# Lattice parameter a of SiO2 (I4_1/amd) as a function of share of O replaced by N

At which share of O replaced by N does the lattice parameter a of SiO2 (I4_1/amd) reach 3.5499 Å, within 0.0020 Å? Calculations with PBE in GPAW answer this. The data set covers 0, 5, 12.5 and 25 % and no other settings.

We start at 12.5 %. This gives 3.5585 Å. This is too high. One run does not show which way to go, so a second run is made at 0 %. It gives 3.5417 Å. A linear estimate places the target at about 6.1 %. So the next run is at 5 %, which gives 3.5490 Å. The target is met at 5 %, with 3.5490 Å, after three runs.